Which of 10 crystals that contain silicon has a mean nearest-neighbour distance of 2.43 Å, within 0.03 Å? We compute the mean nearest-neighbour distance one candidate at a time with MACE-MPA-0 in MACE.

Candidates and their mean atomic mass, known beforehand:

```
candidate,mean atomic mass (u)
ZrSiO4 (Cmc2_1),30.6
ZrTaSi2 (R-3m),82.1
ZrCo5NiSi6 (Cmm2),47.2
Si6GeSn2C7 (P3m1),35.2
SrTaRu2Si2 (P4mm),87.8
Ti3Co2NiSi2Ge (Pm),49.9
TaNiSi4 (R-3m),58.7
CrMoSiGe (P2_1),62.2
Si3N4 (I-43d),20.0
Co4NiSi10 (I4/m),38.4
```

Among crystals that contain silicon, a higher mean atomic mass has mostly gone with a larger mean nearest-neighbour distance in earlier results. The choice follows this.

We start with ZrTaSi2, which gives 2.59 Å. Above the target, hence CrMoSiGe next, whose mean atomic mass of 62.2 u is lower. Result: 2.45 Å. That is within tolerance. This crystal is the one looked for, and the search ends.